### Which of the films that contain chromium comes closest to the wanted density of states near the Fermi level

This search runs through 11 films that contain chromium to find a density of states near the Fermi level of 0.35 states/eV per atom, allowing 0.02 states/eV per atom. Calculations with PBEsol in Quantum ESPRESSO are done for one crystal at a time.

Earlier calculations provide the following mean nearest-neighbour distance for the candidates.

| candidate | crystal structure | film | mean nearest-neighbour distance (Å) |
|---|---|---|---|
| Nb2CrCN2(001) | Immm | 9.2 Å | 2.07 |
| Ti3CrFe2(110) | – | 12 Å, Cr at the surface | 2.52 |
| CrTe(10-10) | – | 10 Å, Te at the surface | 2.77 |
| Cr2SO3(100) | – | 9 Å, S at the surface | 1.89 |
| CrPdSb2(10-10) | P-3m1 | 14.1 Å | 2.70 |
| CrAl2FeGe2(001) | P-4m2 | 23.0 Å | 2.51 |
| CrFe2(001) | Fmmm | 11.8 Å | 2.39 |
| CrB4(010) | Pnnm | 5.4 Å | 1.74 |
| Ti2CrN3(10-10) | P-3m1 | 5.1 Å | 1.89 |
| Ti2Cr3Mo5(010) | – | 11 Å, Ti at the surface | 2.57 |
| Mn2CrSe3(100) | Immm | 3.7 Å | 2.47 |

Among films that contain chromium, a larger mean nearest-neighbour distance has mostly gone with a higher density of states near the Fermi level in earlier results. The choice of candidates follows this. The search starts with CrTe(10-10), which gives 0.59 states/eV per atom. A value above the target calls for a smaller mean nearest-neighbour distance. The choice is Mn2CrSe3(100), whose mean nearest-neighbour distance is 2.47 Å, and its result is 0.42 states/eV per atom. The last two results, taken on a straight line, point to a mean nearest-neighbour distance near 2.35 Å. The next candidate is therefore CrFe2(001), at 2.39 Å, which gives 1.13 states/eV per atom. The value for CrFe2(001) went against the rule of thumb, away from the target. This shows that the mean nearest-neighbour distance does not account for everything. The search carries on. Since the value is too high, the search moves to a smaller mean nearest-neighbour distance. CrB4(010), with 1.74 Å, gives 0.34 states/eV per atom. The search is complete. This crystal is the one that was looked for.